For Y3Al2GaIn2N8 (Cm), the strain along [100] under uniaxial stress is varied until the uniaxial stress is within 0.60 GPa of -7.00 GPa. All runs use PBEsol in the unnamed plane-wave code. Calculations are available only at -2.4, -1.2, +1.2 and +2.4 %.

At -1.2 %, the first calculation yields -3.40 GPa. Value so far: too high. Physically, more stretching needs more tensile stress. The search therefore moves to -2.4 %, with the result -6.83 GPa. That lies within the tolerance, so no further runs are made.